It was to be determined at which pressure the mean nearest-neighbour distance of BaSrTi2O6 (Pm) comes to 2.0574 Å within 0.0010 Å. Calculations were performed with Quantum ESPRESSO 7.5 at the PBE level. For this search, computations are limited to the settings 0, 2, 4 and 6 GPa.

The search was started at 0 GPa. The result was 2.0556 Å.

A value below the target was obtained in the first run, which used a setting at one end of the range. The search is therefore continued on the one remaining side, with 2 GPa. The result is 2.0604 Å.

No setting reaches the target within the tolerance. The target of 2.0574 Å lies between the results for the neighbouring settings 0 GPa and 2 GPa, but neither result is close enough. The closest is obtained with 0 GPa, at 2.0556 Å. A straight line between the two results reaches the target at about 0.7 GPa.